### TiW3 (P2/m): steering its Fermi velocity with the strain along [001] under uniaxial stress

We look for the strain along [001] under uniaxial stress that gives TiW3 (P2/m) a Fermi velocity of 4.416 ×10⁵ m/s, within 0.010 ×10⁵ m/s, using LDA calculations in Quantum ESPRESSO. The available runs cover -1.5, -0.75, 0, +0.75 and +1.5 % and nothing in between.

At −0.75 %, the first calculation yields 4.485 ×10⁵ m/s. The value is above the target. One point gives no direction, so we try +0.75 % next and get 4.351 ×10⁵ m/s.

A straight line through the last two runs reaches the target at about +0.02 %. The nearest available setting is 0 %, which gives 4.410 ×10⁵ m/s. This lies close enough to the target to end the search.